This experiment searches 12 crystals that contain yttrium for a formation energy of −1.545 eV/atom, with a tolerance of 0.090 eV/atom. The formation energy of each candidate is obtained separately with RPA@r2SCAN in VASP. No relaxation was performed at this stage. The structures had already been relaxed with r2SCAN. The mean atomic mass of each candidate is already known and is listed below.

| candidate | structure | mean atomic mass (u) |
|---|---|---|
| YCuS2 | P-4m2 | 54.14 |
| Y2CuAgO4 | P-6m2 | 51.65 |
| YGaN2 | R-3m | 46.66 |
| YGaO3 | R3c | 41.33 |
| YScCO | P6_3mc | 40.47 |
| NaYO2 | R-3m | 35.97 |
| LiYRhSb | F-43m | 80.13 |
| YP | CsCl type | 59.94 |
| YN | P6_3/mmc | 51.46 |
| YAl3O6 | R3 | 26.58 |
| YGaCO | P6_3mc | 46.66 |
| YCuO2 | R-3m | 46.11 |

The choice is guided by earlier results for crystals that contain yttrium: in most of them, a higher mean atomic mass is accompanied by a higher formation energy.

The search starts with LiYRhSb, which gives −0.890 eV/atom. Since the value lies above the target, YP is chosen for its lower mean atomic mass of 59.94 u. Its result is −1.232 eV/atom. Estimate (straight line through the last two results): mean atomic mass about 41.46 u. Nearest remaining: YGaO3 (41.33 u). Result: −2.994 eV/atom. A straight line through the last two results puts the target at a mean atomic mass of about 56.63 u. Of the remaining candidates, YCuS2 (54.14 u) comes nearest, and it gives −1.456 eV/atom. The crystal sought has thus been found, and the search is complete.